Question: which of 13 crystals that contain sulfur reaches a mean nearest-neighbour distance of 2.453 Å, within 0.007 Å? Candidates are taken one by one and calculated with PBE+D3(BJ) in the unnamed code.

Each candidate's mean atomic mass is known beforehand:

<table>
<tr><th>candidate</th><th>mean atomic mass (u)</th></tr>
<tr><td>TaWMo2S8 (Imm2)</td><td>67.76</td></tr>
<tr><td>GeSn3S8 (I-42m)</td><td>57.10</td></tr>
<tr><td>W2Mo2TeSe6S (P3m1)</td><td>99.42</td></tr>
<tr><td>Ti2W2Te3S5 (Cm)</td><td>83.88</td></tr>
<tr><td>ReSeS (P3m1)</td><td>99.08</td></tr>
<tr><td>BiSb3TeSe4S (Cm)</td><td>104.98</td></tr>
<tr><td>PtTeS (P-6m2)</td><td>118.25</td></tr>
<tr><td>MoSeS (P3m1)</td><td>68.99</td></tr>
<tr><td>Ti5Se3S7 (P3m1)</td><td>46.71</td></tr>
<tr><td>Pt3SnSe7S (P3m1)</td><td>107.40</td></tr>
<tr><td>HfVS4 (P2/m)</td><td>59.61</td></tr>
<tr><td>TiSnSe3S (Pm)</td><td>72.59</td></tr>
<tr><td>Pt2SeS3 (P3m1)</td><td>94.22</td></tr>
</table>

For crystals that contain sulfur, earlier results suggest that mean atomic mass and mean nearest-neighbour distance rise together: a higher mean atomic mass usually means a larger mean nearest-neighbour distance. This is how the candidates are chosen. For Pt2SeS3, the first candidate, the result is 2.423 Å. Below the target. Next is W2Mo2TeSe6S, with a mean atomic mass of 99.42 u, which is higher. The calculation gives 2.528 Å. From the last two results, a straight line meets the target at a mean atomic mass of roughly 95.71 u. Among those left, ReSeS is nearest with 99.08 u, and its result is 2.450 Å. Since this lies within the tolerance, the search ends with this crystal.